The question is which biaxial strain in the (0001) plane gives CsLuS2 (P6_3/mmc) an in-plane stress of −1.597 GPa, within 0.300 GPa. Runs at several settings with PBEsol in CP2K answer it. For reference, the available settings are -3, -1.5, +1.5 and +3 %, and no others.

Starting at +3 %, the calculation gives 2.739 GPa. A value that is too high calls for a change of setting, and more stretching needs more tensile stress. The next choice is +1.5 %, with a result of 1.414 GPa. A straight line through the last two runs reaches the target at about −1.9 %. The nearest available setting is −1.5 %, which gives −1.584 GPa. The value is now close enough to −1.597 GPa, and the search ends after three runs.

The following table gathers these runs in the sequence in which they were performed.

```
strain (%)	in-plane stress (GPa)
3	2.739
1.5	1.414
-1.5	-1.584
```